Finding a crystal with the wanted formation energy among crystals of space group R3m that contain chlorine

We look for a crystal with a formation energy of -0.84 eV/atom, give or take 0.05 eV/atom, among 11 crystals of space group R3m that contain chlorine. The formation energy is computed for one candidate after another, with PBE in VASP. From earlier calculations, the mean nearest-neighbour distance is already known for every candidate:

```
candidate,mean nearest-neighbour distance (Å)
Mg2PCl,2.4749
Rb2PtBr3Cl3,2.7020
CsKPtBr3Cl3,2.6840
Ag2Hg3BrCl4,2.6857
BaHfCCl,2.5506
CsRbICl,3.5458
Cs2RhI3Cl3,2.8002
KLiICl,2.9833
Cu3TeS3Cl,2.3321
K2ReBr3Cl3,2.7047
Cs2IrI3Cl3,2.8074
```

For crystals of space group R3m that contain chlorine, earlier calculations suggest that the mean nearest-neighbour distance and the formation energy tend to move in opposite directions: a larger mean nearest-neighbour distance mostly means a lower formation energy. That guides which candidate to try.

Our first calculation is for K2ReBr3Cl3 and gives -1.18 eV/atom.

Too low a value calls for a smaller mean nearest-neighbour distance. The candidate Mg2PCl, with 2.4749 Å, is calculated next and gives -0.86 eV/atom.

With that, the crystal we were after is found, after two runs.